Among 9 films with (110) faces, we look for one whose electron affinity is 5.371 eV, give or take 0.200 eV, using r2SCAN in VASP to calculate one candidate after another. These calculations start from structures that had already been relaxed with PBE. Each candidate's band gap has been calculated before. The values are as follows.

\begin{tabular}{lrrr}
\hline
candidate & crystal structure & film & band gap (eV) \\
\hline
CdSe(110) & zinc blende & 11.0 Å & 1.61 \\
BaCl2(110) & fluorite & 10.3 Å & 5.54 \\
HgSe(110) & zinc blende & 19.9 Å & 0.16 \\
KI(110) & CsCl type & 12.3 Å & 3.76 \\
AlP(110) & zinc blende & 5.8 Å & 0.67 \\
ZnS(110) & zinc blende & 7.7 Å & 2.92 \\
MgO(110) & rock salt & 9.0 Å & 2.57 \\
SiCO4(110) & C222\_1 & 13.5 Å & 3.66 \\
HfSiO4(110) & I4\_1/amd & 11.7 Å & 5.05 \\
\hline
\end{tabular}

The search is guided by earlier results for films with (110) faces, in which a larger band gap usually came with a smaller electron affinity.

For ZnS(110), the first candidate, the result is 3.454 eV.

Since the result is too low, the search turns to AlP(110), whose band gap is smaller at 0.67 eV. Its result is 5.119 eV.

A straight line through the last two results puts the target at a band gap of about 0.33 eV. Of the crystals left, HgSe(110) comes nearest, at 0.16 eV, and gives 5.352 eV.

That matches the target of 5.371 eV within the tolerance, so the search ends with this crystal.